Among 14 crystals of two elements, one with a longitudinal speed of sound of 5.76 km/s, within 0.10 km/s, was sought. The longitudinal speed of sound was calculated for one candidate at a time with the unnamed plane-wave code at the PBEsol level. The table below gives the mean nearest-neighbour distance of each candidate, as obtained in earlier calculations.

| candidate | structure | mean nearest-neighbour distance (Å) |
|---|---|---|
| PdPb | NiAs type | 2.7825 |
| NbMo | P4/mmm | 2.7544 |
| TiRh7 | Fm-3m | 2.6786 |
| InAs | zinc blende | 2.6360 |
| SrCa7 | P-6m2 | 3.8672 |
| VAg3 | P4/mmm | 2.7702 |
| Zr3Al | Pm-3n | 2.8201 |
| RhRu2 | CdI2 type | 2.6279 |
| Cu2Si | P-62m | 2.4566 |
| Si7Sn | Pmm2 | 2.3777 |
| Nb3Sb | Pm-3n | 2.6956 |
| CuO | P4_2/mmc | 1.9274 |
| Ti2In | P6_3/mmc | 2.7443 |
| ThPd | Pnma | 2.9495 |

For crystals of two elements, it was found earlier that the longitudinal speed of sound is mostly lower where the mean nearest-neighbour distance is larger. This trend is used in selecting candidates.

The first candidate was RhRu2, for which a longitudinal speed of sound of 6.88 km/s was obtained. The value exceeds the target. Accordingly, ThPd, whose mean nearest-neighbour distance is larger at 2.9495 Å, was calculated next and yielded 3.43 km/s. Drawing a straight line through the previous two results pointed to a mean nearest-neighbour distance of about 2.7323 Å. Among those left, Ti2In (2.7443 Å) was closest. Its result was 5.36 km/s. A linear estimate from the last two results placed the target at a mean nearest-neighbour distance of about 2.7018 Å. The nearest candidate left was Nb3Sb (2.6956 Å), which gave 5.75 km/s. This crystal is therefore the one that was sought, and the search is ended.